The question is which of 12 crystals of space group Pm-3m has a density of states at the Fermi level of 0.668 states/eV per atom to within 0.040 states/eV per atom. The density of states at the Fermi level is obtained candidate by candidate from r2SCAN calculations in the unnamed plane-wave code.

Each candidate's mean atomic mass is known already. These values are listed below.

```
candidate,mean atomic mass (u)
LaB6,29.11
Ta3NbC4,85.47
Pt4C,158.47
YB6,21.97
NbV3C4,36.72
Ru4C,83.26
GdB6,31.73
Fe4C,47.08
Ir4C,156.18
Pd4C,87.54
Hf3NbC4,84.55
NdB6,29.87
```

For crystals of space group Pm-3m, earlier results indicate that the mean atomic mass and the density of states at the Fermi level mostly rise together, with a higher mean atomic mass going with a higher density of states at the Fermi level. We let this guide the search. For the first candidate, GdB6, the calculation gives 0.145 states/eV per atom. As this falls short, the next choice is Pd4C, whose mean atomic mass of 87.54 u is higher, and its result is 0.678 states/eV per atom. We have therefore found the crystal in question and can stop here.